Question: at which pressure does the Grüneisen parameter of ZnO (rock salt) reach 2.04, within 0.02? The answer is obtained from PBEsol calculations in Quantum ESPRESSO 7.5. Calculations are available only at 0, 3, 6 and 12 GPa.

An initial calculation at 0 GPa gives 2.15.

The value from the first run, taken at the outermost setting, was too high. This left one side of the range open, and 3 GPa was tried next, with the result 2.03.

This is within the tolerance of the target, and the search ends.

An interpolated estimate of the setting for exactly 2.04 is 2.75 GPa.